### Matching a set volume per atom among crystals that contain titanium

This search goes through 12 crystals that contain titanium, one at a time, until one shows a volume per atom of 14.0 Å³ within 0.2 Å³. Method: AM05 in VASP 6.6.1. The mean atomic mass is already known for every candidate and is listed below.

\begin{tabular}{lrr}
\hline
candidate & structure & mean atomic mass (u) \\
\hline
Ti3Co4Cu & R-3m & 55 \\
Hf4Ti2SiGeO16 & Pmmm & 49 \\
Mg2TiO4 & P4\_122 & 23 \\
TiMo & CsCl type & 72 \\
Ti3Ru4 & I4/mmm & 78 \\
TiTaPb2O6 & P4/mmm & 74 \\
TiN & Cm & 31 \\
TiVO4 & I-4m2 & 27 \\
HfTi2MoSi4 & Pm & 60 \\
CaZrTiPbO6 & I-4 & 48 \\
TiGeO4 & I-4m2 & 31 \\
Ti3Co3SiGe2 & P-6 & 55 \\
\hline
\end{tabular}

Guide for the choice: in earlier results for crystals that contain titanium, mean atomic mass and volume per atom mostly rise together, a higher mean atomic mass with a larger volume per atom.

Starting with TiN: 10.3 Å³.

Since the value is too low, TiTaPb2O6 is tried next for its higher mean atomic mass of 74 u. It gives 12.7 Å³.

That is below the target, so the next candidate should have a higher mean atomic mass: Ti3Ru4, whose mean atomic mass is 78 u. It gives 14.1 Å³.

This is the crystal sought, and the search ends.